# Choice of biaxial strain in the (100) plane for a target volume per atom in Sn2TeSe (P4/mmm)

At what biaxial strain in the (100) plane does Sn2TeSe (P4/mmm) have a volume per atom of 29.699 Å³, to within 0.040 Å³? I find out with calculations in VASP, using PBEsol. Only the settings 0, +0.75, +1.5 and +2.25 % are open to calculation.

At 0 % the result is 28.823 Å³. With the value too low at this point, I use the fact that stretching a crystal usually gives it more volume. Accordingly I run +0.75 % next, which gives 29.106 Å³. A linear estimate from the last two runs puts the target near +2.32 %. I run at +2.25 %, the closest available setting, and get 29.676 Å³. This meets the target of 29.699 Å³ within the tolerance, so no further run is needed.